## Setting the biaxial strain in the (111) plane to match a wanted c-axis lattice thermal conductivity at 300 K for CaS (rock salt)

The question here is at which biaxial strain in the (111) plane the c-axis lattice thermal conductivity at 300 K of CaS (rock salt) reaches 22.66 W/(m K), within 0.50 W/(m K). We answer it with PBEsol calculations in Quantum ESPRESSO. Calculations are possible at -1.6, -0.8, +0.8 and +1.6 %, and at no other settings.

Running at −1.6 % first, we obtain 32.07 W/(m K). With the first run at the end of the range already too high, every remaining candidate lies on one side. The workflow picks +0.8 % and obtains 25.33 W/(m K). A straight line through the last two runs reaches the target at about +1.75 %. The nearest available setting is +1.6 %, which gives 22.90 W/(m K). This meets the target within the tolerance. The search took three runs in total.